Finding the strain along [001] under uniaxial stress that gives TaNbC2 (Cm) a desired mean nearest-neighbour distance

For TaNbC2 (Cm), the strain along [001] under uniaxial stress is sought at which its mean nearest-neighbour distance comes to 2.2071 Å, within 0.0005 Å, by means of PBEsol calculations performed with the unnamed plane-wave code. Calculations are available only at -1, -0.5, 0, +0.5 and +1 %, so the answer can be given only in terms of these settings.

At 0 %, the initial run produces 2.2142 Å. The value obtained so far is too high, and since stretching a crystal usually moves its atoms apart, the next run was placed at -0.5 %, which gave 2.2109 Å. A linear estimate based on the last two runs puts the target near -1.08 %. Since the closest setting available is -1 %, the run is made there, with a result of 2.2068 Å. This falls within the tolerance around the target of 2.2071 Å, so the search closes after three runs.

All of the calculations mentioned in this section are gathered in the following table, which preserves the order in which they were made.

| strain (%) | mean nearest-neighbour distance (Å) |
|---|---|
| 0 | 2.2142 |
| -0.5 | 2.2109 |
| -1 | 2.2068 |